We sought the share of Zn replaced by Mg at which the effective hole mass of Zn3CdSeS3 (R3m) reached 0.48 mₑ to within 0.01 mₑ, using WC calculations in SIESTA 5.4.2. Runs were possible only at 0, 33.3, 66.7 and 100 %.

The first run, at 0 %, gave 0.35 mₑ. With the first run at one end of the range and its value too low, the remaining settings all lay on one side. We ran 66.7 % next and obtained 0.48 mₑ. This was within the tolerance, and the search ended after two runs.